The question addressed here is at which share of Cd replaced by Mg the lattice parameter c of ZnCdO2 (P3m1) reaches 5.1882 Å, within 0.0200 Å. It is answered by PBEsol calculations in VASP 6.6.1. Within the present scheme, calculations are possible exclusively at 0, 33.3, 66.7 and 100 %.

The initial run is made at 66.7 % and yields 5.2481 Å. This is too high, and a single run does not show in which direction to move. A second run is therefore made at 33.3 %, giving 5.4179 Å.

Since the last step went the wrong way, the setting is moved to the opposite side, to 100 %, where the value is 5.1293 Å. Neither 66.7 % nor 100 % gives a result within the tolerance, although they are neighbouring settings and the target, 5.1882 Å, lies between their results. The closest result is 5.1293 Å, for 100 %. A linear estimate places the target at about 83 %.